## Matching a target transverse speed of sound among crystals of space group P-4m2 that contain tellurium

We search 14 crystals of space group P-4m2 that contain tellurium for one with a transverse speed of sound of 1.647 km/s within 0.070 km/s, calculating the transverse speed of sound with PET-OMAD-S in UPET 0.3.1 for one candidate at a time.

Earlier calculations report the volume per atom of all candidates, and the table below summarises these values.

```json
[
  {"candidate": "Be2TeSe", "volume per atom (Å³)": 19.438},
  {"candidate": "Cd4Te3Se", "volume per atom (Å³)": 32.641},
  {"candidate": "ZnCd3Te4", "volume per atom (Å³)": 32.619},
  {"candidate": "NaLiHgTe2", "volume per atom (Å³)": 30.175},
  {"candidate": "Cd3HgTe4", "volume per atom (Å³)": 34.357},
  {"candidate": "HgCdTe2", "volume per atom (Å³)": 34.445},
  {"candidate": "ZnCd2HgTe4", "volume per atom (Å³)": 32.710},
  {"candidate": "Be4Te3Se", "volume per atom (Å³)": 20.759},
  {"candidate": "Be2TeS", "volume per atom (Å³)": 17.939},
  {"candidate": "MgCd3Te4", "volume per atom (Å³)": 34.024},
  {"candidate": "Zn2TeS", "volume per atom (Å³)": 23.371},
  {"candidate": "MgZnTe2", "volume per atom (Å³)": 30.595},
  {"candidate": "Hg2TeSe", "volume per atom (Å³)": 31.713},
  {"candidate": "Cd2TeS", "volume per atom (Å³)": 29.201}
]
```

We rely on earlier results for crystals of space group P-4m2 that contain tellurium, in which a larger volume per atom mostly accompanies a lower transverse speed of sound, to select among the candidates. For Be4Te3Se, the first candidate, we obtain a transverse speed of sound of 2.895 km/s. Since the result is too high, the next candidate has a larger volume per atom. For MgZnTe2 (30.595 Å³), we obtain 1.853 km/s. The straight line through the last two results meets the target at a volume per atom of about 32.540 Å³, so ZnCd3Te4, with 32.619 Å³, comes next. It gives 1.639 km/s. With this result, the search finds the crystal that matches the target of 1.647 km/s.